Goal: a defect formation energy of 14.220 eV, within 0.300 eV, among 9 point defects in crystals that contain titanium. Candidates are calculated singly with SevenNet-l3i5 in SevenNet 0.13.0.

Previous calculations supply the outward shift of the neighbours for all candidates. They are collected in the following table.

| candidate | crystal structure | defect | mean outward shift of neighbours (Å) |
|---|---|---|---|
| ScTiCo4 | F-43m | Co vacancy, cell of 23 atoms | -0.03 |
| Ti3PbO8 | Cmmm | O vacancy (next to 1 Pb and 2 Ti), cell of 23 atoms | -0.04 |
| KLaTi2O6 | Amm2 | Ti vacancy (site 2 of 2), cell of 29 atoms | 0.14 |
| TiAlWC | P-6m2 | W-on-Ti antisite, cell of 32 atoms | 0.00 |
| Sr2TiRuO6 | I4/m | Ti-on-Sr antisite, cell of 30 atoms | -0.10 |
| Ti2AlN | P6_3/mmc | N-on-Al antisite, cell of 32 atoms | -0.01 |
| Mg4HfTiO8 | C2/m | O vacancy (next to 1 Hf and 3 Mg), cell of 27 atoms | -0.01 |
| TiPt | Pmma | Pt vacancy, cell of 31 atoms | -0.03 |
| TiTaNbC3 | P3m1 | Ta-on-Nb antisite, cell of 24 atoms | -0.01 |

For point defects in crystals that contain titanium, earlier results link outward shift of the neighbours and defect formation energy: where the outward shift of the neighbours is larger, the defect formation energy is mostly higher. This trend guides the choice.

1. We start with the O vacancy in Mg4HfTiO8 and obtain 7.082 eV.
2. The result is too low. With a larger outward shift of the neighbours of 0.14 Å, the Ti vacancy in KLaTi2O6 is next and gives 14.052 eV.

Its value matches the target of 14.220 eV within the tolerance, so this is the crystal we were looking for.